The target is a Debye temperature of 412.64 K within 20.00 K. Candidates are 11 crystals that contain titanium, calculated successively with PBEsol in VASP.

Earlier calculations give the volume per atom of each candidate:

| candidate | structure | volume per atom (Å³) |
|---|---|---|
| TiNbC2 | P-3m1 | 11.07 |
| TiPbBi2O6 | R3 | 14.89 |
| Ba4ZrHf2TiO12 | P4/mmm | 13.91 |
| TiNi2 | cubic Laves | 12.07 |
| Ti2VCN2 | I4/mmm | 9.15 |
| Ti2CN4 | P-3m1 | 10.34 |
| Ti2O3 | P-3m1 | 10.90 |
| Ti3Ga | P6_3/mmc | 15.67 |
| Ti4Ni4Si3Ge | P-43m | 14.13 |
| TiTaRuW | F-43m | 15.28 |
| Ti3CN2 | P-3m1 | 9.50 |

Guided by earlier results, in which crystals that contain titanium with a larger volume per atom mostly show a lower Debye temperature, the search proceeds accordingly. For Ti2VCN2, the first candidate, the Debye temperature is 943.92 K. Too high. A larger volume per atom is needed, so Ti4Ni4Si3Ge (volume per atom 14.13 Å³) is calculated, giving 566.36 K. The result exceeds the target. Next is Ti3Ga, with a larger volume per atom of 15.67 Å³, which yields 422.33 K. With this result, the crystal matching 412.64 K is found.